### Finding a crystal with a given density among crystals that contain oxygen

Goal: a density of 5.5 g/cm³, within 0.1 g/cm³. Candidates: 13 crystals that contain oxygen. Method: PBEsol in the unnamed plane-wave code, one candidate per run.

Known values of the mean atomic mass for all candidates:

| candidate | structure | mean atomic mass (u) |
|---|---|---|
| BaSrNbAlO6 | I4/mmm | 44.08 |
| Ta3NbO10 | Amm2 | 56.84 |
| LaAl2FeO6 | I-42m | 34.47 |
| Ga2O3 | Ia-3 | 37.49 |
| Sr5CaNb2O8 | I4/mmm | 49.50 |
| Cs2TaNbO6 | P4/mmm | 63.57 |
| HfTi2VO8 | Cmm2 | 37.76 |
| ZrO | P-62m | 53.61 |
| HfSnO4 | Cm | 60.20 |
| BaSrVSbO6 | Pm | 49.36 |
| ZnBi2O6 | Pmn2_1 | 64.37 |
| Ba2CaTi3O9 | P-3m1 | 40.16 |
| Sc3BiSe2O4 | Amm2 | 56.58 |

We choose by mean atomic mass. For crystals that contain oxygen, a higher mean atomic mass has mostly gone with a higher density. The first candidate is Sc3BiSe2O4. Its density comes out as 6.1 g/cm³. The value is too high. A lower mean atomic mass should help, so we try Sr5CaNb2O8 (49.50 u). It gives 5.7 g/cm³. Linear estimate for the mean atomic mass: about 45.96 u. Nearest remaining candidate: BaSrNbAlO6, with 44.08 u. Result: 5.9 g/cm³. The result for BaSrNbAlO6 moved away from the target. This goes against the rule of thumb. So the mean atomic mass is not all that counts. The search goes on. As the result is above the target, Ba2CaTi3O9 was chosen next for its lower mean atomic mass (40.16 u). This gives 5.5 g/cm³. The result meets 5.5 g/cm³. This is the crystal we sought, found after four runs.